From a set of 12 tin-doped crystals, a crystal with a substitution energy of 0.28 eV is sought, with a tolerance of 0.07 eV. The substitution energy is computed for one candidate at a time using MACE-MPA-0 in MACE 0.3.16.

Values of the change in volume per atom from earlier calculations are available for each candidate and are shown in the table below.

<table>
<tr><th>candidate</th><th>crystal structure</th><th>defect</th><th>change in volume (%)</th></tr>
<tr><td>Al4GaSb2As3</td><td>R3m</td><td>Sn-doped, cell of 30 atoms</td><td>0.370</td></tr>
<tr><td>AlGa</td><td>R-3m</td><td>Sn-doped, cell of 32 atoms</td><td>2.126</td></tr>
<tr><td>Al3Pt2</td><td>P-3m1</td><td>Sn-doped, cell of 45 atoms</td><td>0.988</td></tr>
<tr><td>SiGe6C</td><td>P3m1</td><td>Sn-doped, cell of 32 atoms</td><td>1.765</td></tr>
<tr><td>Zr2Rh2BiSb</td><td>R3m</td><td>Sn-doped, cell of 24 atoms</td><td>-0.541</td></tr>
<tr><td>AlGaO3</td><td>R-3</td><td>Sn-doped, cell of 40 atoms</td><td>2.160</td></tr>
<tr><td>Ge</td><td>P4_32_12</td><td>Sn-doped, cell of 48 atoms</td><td>0.632</td></tr>
<tr><td>CoSi</td><td>P2_13</td><td>Sn-doped, cell of 32 atoms</td><td>2.915</td></tr>
<tr><td>Al3Ga4As7</td><td>R3m</td><td>Sn-doped, cell of 42 atoms</td><td>0.721</td></tr>
<tr><td>CaAl2</td><td>cubic Laves</td><td>Sn-doped, cell of 24 atoms</td><td>1.538</td></tr>
<tr><td>GaBP2</td><td>P-4m2</td><td>Sn-doped, cell of 32 atoms</td><td>1.736</td></tr>
<tr><td>GaIn3S6</td><td>R3</td><td>Sn-doped, cell of 30 atoms</td><td>0.698</td></tr>
</table>

For tin-doped crystals, previous results indicate that the substitution energy is mostly higher where the change in volume per atom is larger. The next candidate is chosen on this basis.

The first calculation is carried out for Sn-doped AlGaO3 and yields a substitution energy of 1.68 eV.

Being above the target, this result points to a crystal with a smaller change in volume per atom. Sn-doped Ge, whose change in volume per atom is 0.632 %, gives 0.29 eV.

This crystal is therefore the one sought, and the search ends after two runs.